To find the share of Ge replaced by Si that brings the density of Ge3C2 (Imm2) to 5.920 g/cm³ within 0.100 g/cm³, a series of PBEsol calculations was run in VASP 6.6.1. Calculations are, however, available only at 0, 16.7, 66.7, 83.3 and 100 %, so the answer must be drawn from these settings alone.

Starting at 16.7 %, one obtains 5.539 g/cm³. To learn how the value responds, a second calculation is carried out at 0 %, the first having come out too low. It yields 5.929 g/cm³. As this is within the tolerance of the target, the search is complete, having required two runs in all. Interpolation indicates that exactly 5.920 g/cm³ lies at about 0.4 %.